### Picking a crystal with a set band gap from crystals that contain magnesium

Calculations with r2SCAN+rVV10, run in VASP 6.6.1, are made one candidate at a time to find which of 13 crystals that contain magnesium reaches a band gap of 0.9 eV, within 0.2 eV. These calculations start from structures that had already been relaxed with r2SCAN.

Each candidate is listed here with its mean atomic mass, which needs no new calculation.

```
candidate	structure	mean atomic mass (u)
MgZnCdO3	Cm	41.7
MgHf2O5	Cmcm	57.7
MgMnO2	C2/m	27.8
MgZnTe2	R3m	86.2
Mg2SiGeO6	Cc	24.5
MgCN2	R-3m	16.1
MgGe2SnSb4	Cm	96.9
Mg2ZnCd5O8	Cm	50.3
CaMg5Se6	Cm	53.0
MgPt	P2_13	109.7
MgCdMo2O8	P2	38.1
KMgBi	P4/nmm	90.8
Mg3Sb2P4	P-43m	48.9
```

Among crystals that contain magnesium, a higher mean atomic mass mostly goes with a smaller band gap, according to earlier results. The search uses this to choose the next candidate. We start with MgZnTe2, which gives 1.8 eV. To bring the value down, the search moves to a higher mean atomic mass. With 96.9 u, MgGe2SnSb4 is chosen, and it gives 0.0 eV. A linear estimate from the last two results places the target near a mean atomic mass of 91.6 u. The closest remaining candidate is KMgBi (90.8 u), which yields 0.9 eV. That matches the target of 0.9 eV, so this is the crystal that was sought.